## Adjusting pressure to reach a set volume per atom in Zn2SeS (P3m1)

Runs with Stillinger-Weber in LAMMPS were made to find the pressure at which Zn2SeS (P3m1) had a volume per atom of 21.177 Å³, within 0.050 Å³. The set of settings at which runs could be made was restricted to 0, 1, 2 and 3 GPa.

The search began at 3 GPa, which gave 20.622 Å³. The current value was too low, and pressure lowers the volume per atom. Accordingly, 1 GPa was chosen as the next setting. Its run gave 21.074 Å³. Continuing in the same direction, the next run was made at 0 GPa. The result was 21.326 Å³. The target of 21.177 Å³ fell between the results of 0 GPa and 1 GPa, two neighbouring settings, and neither result was within the tolerance. The search therefore ended without a match. Of the two, 1 GPa came closest, with 21.074 Å³. Interpolating linearly between the two results gave an estimate of about 0.6 GPa for the target.